The question here is which of 10 crystals of space group P4/mmm that contain palladium has a maximum atomic spin moment of 2.8 μB, to within 0.1 μB. I calculated the maximum atomic spin moment of the candidates one after another with LDA, using SIESTA 5.4.2. I took the crystal structures from earlier relaxations performed with PBEsol. The density of states near the Fermi level of every candidate is known from earlier calculations and is given in the following table.

```json
[
  {"candidate": "TiCu2Pd", "DOS within 0.2 eV of the Fermi level (states/eV per atom)": 1.70},
  {"candidate": "MnFePd6", "DOS within 0.2 eV of the Fermi level (states/eV per atom)": 0.73},
  {"candidate": "FePdPt2", "DOS within 0.2 eV of the Fermi level (states/eV per atom)": 1.19},
  {"candidate": "Mn2CoPd", "DOS within 0.2 eV of the Fermi level (states/eV per atom)": 0.67},
  {"candidate": "Fe5Co4Pd", "DOS within 0.2 eV of the Fermi level (states/eV per atom)": 0.81},
  {"candidate": "MnFeNi5Pd", "DOS within 0.2 eV of the Fermi level (states/eV per atom)": 0.85},
  {"candidate": "CoPd3", "DOS within 0.2 eV of the Fermi level (states/eV per atom)": 1.63},
  {"candidate": "MnFeNi4Pd2", "DOS within 0.2 eV of the Fermi level (states/eV per atom)": 0.76},
  {"candidate": "FeCo2Pd", "DOS within 0.2 eV of the Fermi level (states/eV per atom)": 0.94},
  {"candidate": "Mn2Pd5Pt", "DOS within 0.2 eV of the Fermi level (states/eV per atom)": 1.11}
]
```

The choice of candidates was guided by earlier results for crystals of space group P4/mmm that contain palladium, in which a higher density of states near the Fermi level was mostly accompanied by a smaller maximum atomic spin moment.

My first calculation was for MnFeNi4Pd2, giving 3.3 μB.

Since the result is above the target, the next candidate was FeCo2Pd, with a higher density of states near the Fermi level of 0.94 states/eV per atom. This gave 2.8 μB.

With this result inside the tolerance, I identified this crystal as the one sought.